Search over biaxial strain in the (0001) plane for In2AsP (P3m1): the volume per atom should come to 28.179 Å³ within 0.050 Å³. Calculations: GFN1-xTB, tblite. Runs are limited to 0, +1, +2 and +3 %.

At +1 % the calculation gives 27.569 Å³. So far the result is too low. Because stretching a crystal usually gives it more volume, the search moves to +3 %. The result there is 28.175 Å³. That lies close enough to the target of 28.179 Å³, and the search stops here after two runs.